## Setting the minimum direct gap of LiAlO2 (R-3m) by adjusting the biaxial strain in the (0001) plane

Using rSCAN in VASP, we look for the biaxial strain in the (0001) plane that brings the minimum direct gap of LiAlO2 (R-3m) to 7.40 eV, within 0.06 eV. The set of possible runs is fixed: -2.4, -1.2, 0, +1.2 and +2.4 %.

Starting at 0 %, the result is 7.74 eV. The value is too high, but one run alone does not tell us which way to move. A second run at -2.4 % gives 8.22 eV. From a straight line through the last two runs, the target should lie near +1.7 %. A run at +1.2 %, the nearest setting on offer, gives 7.39 eV. This meets the target of 7.40 eV within the tolerance, so no further runs are needed.